Share of Se replaced by S as a control parameter for the lattice parameter c of AlGaIn2Se6 (R3)

The share of Se replaced by S at which the lattice parameter c of AlGaIn2Se6 (R3) reaches 18.0751 Å, within 0.0500 Å, was determined from PBE calculations performed with the unnamed plane-wave code. The search is limited to the values 0, 33.3, 50, 83.3 and 100 %, at which calculations can be performed.

A value of 17.5428 Å resulted from the initial run at 83.3 %. The first result is below the target, so a second point at 100 % was calculated to find the direction of change. A value of 17.3669 Å was obtained. A linear estimate from the previous two runs suggests 33 %. Accordingly, 33.3 % was chosen as the nearest available setting, yielding 18.0589 Å. Agreement within the tolerance was thereby reached after three runs, and the search was ended.